# Screening crystals of space group R3m by volume per atom

Goal: a volume per atom of 14.487 Å³, to within 0.600 Å³. The candidates are 15 crystals of space group R3m. WC calculations in GPAW are run for one at a time.

The mean atomic mass of each candidate is already known:

```
candidate,mean atomic mass (u)
AlAgS2,50
PtGeTeS,107
CaZnO2,34
AlInSbAs,85
B2SbAs,55
GaAlAs2,62
Cd2BiCl,117
NaCSN,20
AlGaPN,35
AlGaSbAs,73
AlBSbAs,59
NaCNO,16
Cd2AsCl,84
SrPH,40
RbBrO3,43
```

Earlier results for crystals of space group R3m show a trend. Those with a higher mean atomic mass mostly have a larger volume per atom. This guides the choice.

First up: PtGeTeS, with a volume per atom of 19.688 Å³. Above target, so the search turns to a lower mean atomic mass. Cd2AsCl has 84 u and gives 28.632 Å³. Cd2AsCl did not follow the trend. Its result lies further from the target. Clearly mean atomic mass is only part of the picture. The search goes on. We need a lower result, so we take NaCNO, with a lower mean atomic mass of 16 u. The calculation gives 14.405 Å³. This is within the tolerance. It is the crystal we were looking for.